The task is to set the biaxial strain in the (111) plane so that the density of CoSi (P2_13) is 6.675 g/cm³, give or take 0.010 g/cm³. We use PET-OMat-S+D3(BJ) calculations in UPET 0.3.1. Only the following settings are possible for the runs: 0, +0.8, +1.6 and +2.4 %.

We begin with a run at 0 %. It gives 6.884 g/cm³. The result was too high, so the setting had to change. From physics, stretching a crystal usually lowers its density. This points to +0.8 %, which gave 6.812 g/cm³. A straight line through the last two runs reaches the target at about +2.32 %. The nearest setting we can use is +2.4 %. It gives 6.671 g/cm³. This result is within the tolerance. The search took three runs in total.